Target: a mean nearest-neighbour distance of 2.17 Å, within 0.02 Å, among 9 crystals of space group Pa-3. Candidates were calculated one by one with MACE-MPA-0 in MACE. Each candidate's mean atomic mass, already known, is given below.

| candidate | mean atomic mass (u) |
|---|---|
| CoSb2 | 100.82 |
| AlP | 28.98 |
| FeTe2 | 103.68 |
| AlAs | 50.95 |
| AuSb2 | 146.83 |
| ZnSb2 | 102.97 |
| NiS2 | 40.94 |
| AlN | 20.49 |
| AlSb | 74.37 |

Earlier results for crystals of space group Pa-3 suggest that the mean nearest-neighbour distance is mostly larger where the mean atomic mass is higher, and the search uses this as a guide. We began with ZnSb2, which gives 2.79 Å. The result is above the target, so we moved to AlN, whose mean atomic mass is lower at 20.49 u. It gives 1.84 Å. Linearly, the target should lie at a mean atomic mass of about 49.14 u. The nearest remaining crystal is AlAs (50.95 u), which gives 2.45 Å. A straight line through the last two results puts the target at a mean atomic mass of about 36.97 u. Of those left, NiS2 comes nearest (40.94 u), and it gives 2.17 Å. So this is the one, and the search is complete after four runs.